# Finding a given electron affinity among films with (010) faces

The question is which of 16 films with (010) faces has an electron affinity of 3.7 eV, within 0.1 eV. The electron affinity is calculated with PBE in Quantum ESPRESSO, one candidate at a time. Values of the band gap from earlier calculations are available for all candidates and are shown below.

```
candidate       crystal structure              film  band gap (eV)
YNbO4(010)                   Imm2            13.2 Å           3.77
ScAl2GaN4(010)                 Cm             6.5 Å           2.32
Si2GeSn3(010)                Imm2   6.5 Å, H-capped           0.36
B2AsN(010)                     Cm             8.4 Å           0.85
LiPbIO(010)                  C2/m             4.1 Å           3.08
MgTiCu2O4(010)               C2/m             4.6 Å           0.24
Cd3Te2Se(010)                Imm2            20.6 Å           0.86
Zn4CdTeS4(010)                R3m             4.0 Å           2.49
Al2GaAs2P(010)               Imm2            18.0 Å           1.04
Cs4RbF5(010)                 C2/m             6.4 Å           3.88
ZnBe3O4(010)                 Amm2             6.8 Å           0.50
AlGa2As2P(010)               Imm2            12.0 Å           1.03
Zn4TeSeS2(010)                 Cm             4.0 Å           2.59
Zn4SeS3(010)                   Cm             7.8 Å           2.26
AlGa2As3(010)                Imm2             6.1 Å           0.38
SiSn(010)                    Imm2  11.1 Å, H-capped           0.73
```

Earlier results for films with (010) faces show that those with a larger band gap mostly have a smaller electron affinity, and this guides the choice of candidates.

1. First to be calculated is SiSn(010), which comes out at 3.9 eV.
2. That is too high, so a crystal with a larger band gap is chosen next: AlGa2As2P(010), whose band gap is 1.03 eV. It gives 4.1 eV.
3. With AlGa2As2P(010) the value went the wrong way, despite what the band gap suggested, so more than the band gap is at work here. Further candidates follow. Since the result lies above the target, the next candidate should have a larger band gap. The crystal Al2GaAs2P(010), with 1.04 eV, gives 4.2 eV.
4. The result for Al2GaAs2P(010) moved away from the target, against the rule of thumb, so the band gap is clearly not all that counts. The search continues nonetheless. As the result is too high, the search moves to a larger band gap and takes Zn4SeS3(010) (2.26 eV), which comes out at 3.7 eV.

This result lies within the tolerance, and the crystal is the one sought.